Which of 14 crystals that contain sulfur has a volume per atom of 16.94 Å³, within 0.40 Å³? The volume per atom is calculated for one candidate at a time. The calculations use WC in GPAW. Each candidate comes with a known mean atomic mass. The values are listed here.

\begin{tabular}{lrr}
\hline
candidate & structure & mean atomic mass (u) \\
\hline
LiSbS2 & P3m1 & 48.21 \\
ZrS2 & fluorite & 51.78 \\
Sr3SO2 & P-3m1 & 54.49 \\
SnSF2 & P4/mmm & 47.19 \\
RbLaS2 & R-3m & 72.12 \\
Be3HgSe2S2 & P3m1 & 56.21 \\
ZnS & wurtzite & 48.72 \\
BeHgS2 & P6\_3mc & 68.43 \\
KLuS2 & R-3m & 69.55 \\
Zn3Hg3Se2S4 & P3m1 & 90.34 \\
CaHfS3 & R32 & 62.95 \\
Sr3SeS2 & P-3m1 & 67.66 \\
ZrSiS & P4/nmm & 50.46 \\
ZnS2 & Pa-3 & 43.17 \\
\hline
\end{tabular}

Among crystals that contain sulfur, a higher mean atomic mass mostly goes with a larger volume per atom. Earlier results show this. We use it to pick the next candidate.

The first candidate is Zn3Hg3Se2S4. Its volume per atom comes out at 23.40 Å³. This lies above the target. A lower mean atomic mass should help. BeHgS2 is taken next, with a mean atomic mass of 68.43 u. The result is 19.33 Å³. A linear estimate points to a mean atomic mass of roughly 55.56 u. Of the remaining crystals, Be3HgSe2S2 is closest, with 56.21 u. The calculation gives 18.14 Å³. A linear estimate from the last two results gives a mean atomic mass of about 43.89 u. ZnS2 is nearest among those left. Its mean atomic mass is 43.17 u, and it gives 17.05 Å³. The value lies within the tolerance. The crystal we wanted has been found.